## A target density among crystals that contain bromine

The runs below search 15 crystals that contain bromine for one with a density of 7.235 g/cm³, within 0.100 g/cm³. Candidates are taken in turn, and each is calculated with PBE in VASP. The known mean atomic masses of the candidates are given in the table that follows.

| candidate | mean atomic mass (u) |
|---|---|
| Mn2PBr (R3m) | 55.2 |
| Rb4CuAsBr3 (P-6m2) | 80.0 |
| Tl3I2Br (P-6m2) | 157.8 |
| BaSbBr (Fmmm) | 113.0 |
| CuAgIBr (R3m) | 94.6 |
| Sr4H4BrCl3 (I4mm) | 45.1 |
| K2HgSnBr6 (P4/mmm) | 87.7 |
| Bi4PBrO4 (C2/m) | 101.1 |
| Rb2InAuBr6 (Fm-3m) | 96.2 |
| V2PtP2Br2 (C2/m) | 74.1 |
| K2WBr5Cl (I4mm) | 77.4 |
| K2InAuBr6 (Fm-3m) | 86.9 |
| Cu2BrCl (Cm) | 60.6 |
| Cs2InAuBr6 (Pmn2_1) | 105.7 |
| Pb2Br2O (Cmmm) | 118.0 |

Since earlier results for crystals that contain bromine show that those with a higher mean atomic mass mostly also have a higher density, the mean atomic mass served as a guide in choosing the next candidate.

The first candidate is CuAgIBr, which gives 5.320 g/cm³.

To bring the value up, the search turns to Pb2Br2O, which has a higher mean atomic mass of 118.0 u. Its result is 7.171 g/cm³.

This crystal is therefore the one the search was looking for, found after two runs.